The task is to find which of 13 crystals of space group P3m1 has an effective hole mass of 0.581 mₑ, within 0.040 mₑ. The effective hole mass is calculated for one candidate at a time with rev-vdW-DF2 in Quantum ESPRESSO.

Earlier calculations have already provided the minimum direct gap of these candidates. They are listed here.

| candidate | minimum direct gap (eV) |
|---|---|
| W4SeS7 | 1.367 |
| AlSiPS | 1.949 |
| HfSn2SeS5 | 1.127 |
| PtSnS4 | 1.397 |
| CdSn3O4 | 0.780 |
| CdPbSe2 | 1.061 |
| Sn2SeS3 | 0.967 |
| Zr3Hf2Se3S7 | 0.950 |
| GeBi2Sb2S7 | 0.449 |
| YGe2SbTe5 | 0.516 |
| W2Mo2Se7S | 0.796 |
| YGa2BN4 | 1.647 |
| SnPb3I8 | 1.943 |

In earlier results for crystals of space group P3m1, the effective hole mass has mostly been larger where the minimum direct gap is larger, so the minimum direct gap serves as a guide for picking candidates.

First up is CdSn3O4, with a result of 0.484 mₑ. The result is below the target. We move to a crystal with a larger minimum direct gap, Zr3Hf2Se3S7 at 0.950 eV, and obtain 0.312 mₑ. Against the rule of thumb, Zr3Hf2Se3S7 takes us further from the target. Clearly other factors matter besides the minimum direct gap, so the search continues. Since the value is too low, we pick W4SeS7, whose minimum direct gap is larger at 1.367 eV. The calculation gives 0.888 mₑ. The linear estimate from the last two results is a minimum direct gap of about 1.145 eV. We take HfSn2SeS5, the nearest candidate left with 1.127 eV, and obtain 0.556 mₑ. This is the crystal the search was looking for.